# Screening crystals of space group P2/m that contain copper by shear modulus

The target was a shear modulus of 64.58 GPa, within 1.00 GPa, among 15 crystals of space group P2/m that contain copper. Calculations used EAM in LAMMPS 22 Jul 2025, one candidate at a time.

The mean nearest-neighbour distance of each candidate was known from earlier calculations and is listed below.

| candidate | mean nearest-neighbour distance (Å) |
|---|---|
| Co2CuPt | 2.554 |
| CoCu2Ag | 2.651 |
| Fe2CoCu | 2.526 |
| Co2CuAg3 | 2.636 |
| Ni2Cu3Au3 | 2.612 |
| CoNiCu2 | 2.509 |
| Co5NiCu2 | 2.500 |
| Co2CuAg | 2.625 |
| Co2NiCu | 2.509 |
| Co2Cu | 2.505 |
| CoCuPt2 | 2.615 |
| Co4NiCu2Pt | 2.511 |
| Ni3CuPt2 | 2.533 |
| Ni3Cu5 | 2.510 |
| FeNi2Cu | 2.513 |

The search drew on earlier results for crystals of space group P2/m that contain copper, in which a larger mean nearest-neighbour distance mostly coincided with a lower shear modulus.

The first calculation, for Ni2Cu3Au3, returned 30.85 GPa.

Since the value fell short of the target, Co5NiCu2 was chosen for its smaller mean nearest-neighbour distance of 2.500 Å. Its result was 64.18 GPa.

Target met by Co5NiCu2: 64.18 GPa, after two runs.